Target for this search: a band gap of 1.755 eV, within 0.070 eV, among 10 films that contain aluminium. The candidates are calculated one by one with PBE in VASP 6.6.1.

The mean nearest-neighbour distance of each candidate is known from earlier calculations and is listed below.

```
candidate        crystal structure                     film  mean nearest-neighbour distance (Å)
Al2NiRh(110)                P4/mmm                    4.2 Å                                 2.50
MgAl2C2(10-11)               P-3m1                    5.2 Å                                 2.07
AlNi2Sb(110)                  Pmm2                    4.8 Å                                 2.46
Al3Ag2(001)                   C2/m                    5.0 Å                                 2.68
Mg3Al3Ag2(100)                   –  10 Å, Mg at the surface                                 2.79
Al4GaSb5(11-20)                R3m                    8.8 Å                                 2.68
AlAuC2N4(010)                 C2/m                    7.9 Å                                 1.42
Al3PN2(100)                   Imm2                   10.0 Å                                 1.95
AlInBAs3(11-20)               P3m1                    5.9 Å                                 2.28
TiAlAs(010)                   Fdd2                    8.9 Å                                 2.61
```

In earlier work on films that contain aluminium, crystals with a larger mean nearest-neighbour distance have mostly shown a smaller band gap. The next candidate is chosen with this in mind.

The first calculation, for AlNi2Sb(110), yielded 0.000 eV. As the value is too low, the search moved to a smaller mean nearest-neighbour distance, choosing Al3PN2(100) (1.95 Å). The calculation gave 1.718 eV. This identifies the crystal in question, and no further candidates were examined.